The question is which of the 15 crystals of four elements reaches a formation energy of -1.137 eV/atom within 0.100 eV/atom. Each candidate gets its own calculation with MACE-MPA-0 in MACE 0.3.16. The mean nearest-neighbour distance of each candidate is known from earlier calculations. The table lists it.

| candidate | mean nearest-neighbour distance (Å) |
|---|---|
| Ni2Pd5Si2Ge2 (P3m1) | 2.4533 |
| BaTi2PbO6 (P4mm) | 2.0292 |
| GaFe4Os2Sn (Amm2) | 2.5428 |
| BaSr2Zr3O9 (Cmmm) | 2.2653 |
| NiCuAgSn (Pm) | 2.6989 |
| Ba3Ti2NbO9 (Cmmm) | 2.1963 |
| Ba2CaHf3O9 (Cmmm) | 2.2455 |
| Sr2Li2Mg2O5 (P-3m1) | 2.2376 |
| Ba3ZrTi2O9 (P4mm) | 2.1628 |
| TiNbCo8W2 (R3m) | 2.4636 |
| Co2Cu3AgSn2 (R3m) | 2.6040 |
| ScBi3Se2O4 (Amm2) | 2.3916 |
| Li2TaAsO6 (R3) | 1.9056 |
| CuAu2Pd3Sn2 (Pmm2) | 2.8370 |
| Ba3HfTiO7 (I4mm) | 2.2221 |

The candidates are crystals of four elements. In earlier results for such crystals, a larger mean nearest-neighbour distance mostly went with a higher formation energy. This rule guides the search. The search starts with Co2Cu3AgSn2, whose formation energy is 0.193 eV/atom. That is too high. The next candidate has a smaller mean nearest-neighbour distance. It is ScBi3Se2O4, at 2.3916 Å, and it gives -1.538 eV/atom. A linear estimate from the last two results gives a mean nearest-neighbour distance of about 2.4408 Å. The nearest remaining candidate is Ni2Pd5Si2Ge2, with 2.4533 Å. Its result is -0.385 eV/atom. After three runs, the search stops here. The wanted crystal should have a mean nearest-neighbour distance from 2.3916 Å to 2.4533 Å. This follows from the results so far and the search rule. No remaining candidate lies in that window. The closest result was for ScBi3Se2O4, with -1.538 eV/atom.